Here's a search for the share of Hf replaced by Zr at which HfO2 (P2_1/c) has a formation energy of −3.766 eV/atom (tolerance 0.003 eV/atom). All runs are r2SCAN, done in the unnamed code. We can only run at 0, 25, 50 and 75 %, which means the closest match among those is the best we can report.

The first run, at 75 %, gives −3.761 eV/atom. That first value was too high, and because it came from the setting at the edge of the range, there's just one direction left to try. 25 % came next and gave −3.788 eV/atom. Between 25 % and 75 % the value crosses the target, so 50 % is next. It comes out at −3.774 eV/atom. No setting hits the target here. 50 % and 75 % are neighbours, and −3.766 eV/atom lies between their results, but neither lands within the tolerance. The closest is 75 %, with −3.761 eV/atom. A straight line between the two results reaches −3.766 eV/atom at about 65 %.

Below is the full list of runs, in the same order as they were carried out.

```
share replaced (%),formation energy (eV/atom)
75,-3.761
25,-3.788
50,-3.774
```